**Biaxial strain in the (0001) plane and the mean nearest-neighbour distance of MgSiO3 (R3c)**

We seek the biaxial strain in the (0001) plane at which MgSiO3 (R3c) has a mean nearest-neighbour distance of 1.8082 Å, within 0.0020 Å. The answer comes from MACE-MPA-0 calculations in MACE. The available settings are -2.4, -1.2, 0, +1.2 and +2.4 %. No others can be used.

The search begins at 0 %, with a result of 1.8201 Å. A value that is too high calls for a change of setting. Since stretching a crystal usually moves its atoms apart, the change went toward −2.4 %. This gave 1.7974 Å.

A linear estimate from the last two runs points to about −1.3 %. We run the closest setting, −1.2 %, and get 1.8086 Å. The value falls within the tolerance. The search took three runs in all.

The following table gives every run, in the order of calculation.

```
strain (%)  mean nearest-neighbour distance (Å)
0                                        1.8201
−2.4                                     1.7974
−1.2                                     1.8086
```